Using PET-OMAD-S in UPET, I went through 11 crystals of space group Pm-3n one at a time to find one with a bulk modulus of 176 GPa, allowing 5 GPa. Earlier calculations had given the mean nearest-neighbour distance for every candidate, listed below.

```
candidate  mean nearest-neighbour distance (Å)
Al3Pt                                     2.54
Zr3Au                                     2.80
Zr3Sn                                     2.86
GaMo3                                     2.53
Nb3Rh                                     2.63
Ta3Ge                                     2.63
Nb3Au                                     2.66
W                                         2.59
Ta3Pt                                     2.64
Ta3Sb                                     2.70
Ta3Pb                                     2.73
```

In earlier results for crystals of space group Pm-3n, the bulk modulus was mostly lower when the mean nearest-neighbour distance was larger, which I used to pick the next candidate. First I calculated Ta3Ge. Its bulk modulus was 184 GPa. That was too high, so I took a crystal with a larger mean nearest-neighbour distance next: Ta3Pt, with a mean nearest-neighbour distance of 2.64 Å. It gave 225 GPa. The step to Ta3Pt led away from the target, against expectation, so the mean nearest-neighbour distance did not tell the whole story. The search continued. Since the value was too high, I went for Ta3Pb, with a larger mean nearest-neighbour distance of 2.73 Å. It came out at 174 GPa. That was within the tolerance of the target, so this crystal was the one I was looking for.